To identify which of 13 crystals of three elements reaches a density of 5.33 g/cm³ within 0.30 g/cm³, the density is calculated candidate by candidate with SevenNet-0 as implemented in SevenNet.

For all candidates the mean atomic mass is available beforehand, as given below.

```
candidate  structure  mean atomic mass (u)
Lu3Sc5Te       P-62m                 97.48
ZrHfS4         P-4m2                 66.33
ZnAlCd          P4mm                 68.26
SrHfZn2       P4/mmm                 99.22
WSiC2             Cm                 58.99
CaReF6          R-3m                 42.53
NiAgRu2         P4mm                 92.18
NiAgIr2         P4mm                137.75
SnSiO4          R-3m                 35.13
SiGeO4            C2                 27.45
NaMg4Sc        F-43m                 27.53
Si3GeO8           P3                 23.74
MoSnO4          Cmmm                 46.44
```

In earlier results for crystals of three elements, crystals with a higher mean atomic mass were mostly found to have a higher density, and this was taken into account in choosing the next candidate. The first crystal examined is NaMg4Sc, and its density is 1.79 g/cm³. The value is too low, and ZrHfS4, having a higher mean atomic mass of 66.33 u, is therefore examined. It gives 5.35 g/cm³. This crystal is therefore the one that was sought, and the search was concluded after two runs.